For Si3Sn (P3m1), find the share of Sn replaced by C that gives a mean nearest-neighbour distance of 2.4450 Å, to within 0.0100 Å. You compute each setting with GFN1-xTB in tblite. For this task, you pick your runs from 0, 25, 50 and 75 % and from nothing else.

A first calculation at 50 % gives 2.2081 Å.

The result falls short of the target. A second run at 0 % shows the direction and gives 2.4421 Å. The value is within the tolerance, and the search ends after two runs.